At which biaxial strain in the (010) plane does the density of Ga3Cd5 (Pmmm) reach 7.660 g/cm³, within 0.008 g/cm³? We answer this with PET-MAD-S 1.6 calculations in UPET 0.3.1. Calculations can be done at 0, +1, +2 and +3 % only, which sets the resolution of the answer.

The search begins at 0 %, which gives 7.823 g/cm³. Setting +1 % is tried next and gives 7.759 g/cm³. The choice follows from the last result being too high, since stretching a crystal usually lowers its density. A linear estimate from the last two runs puts the target near +2.5 %. We run at +3 %, the closest available setting, and obtain 7.658 g/cm³. That meets the target of 7.660 g/cm³ within the tolerance. The search ends after three runs.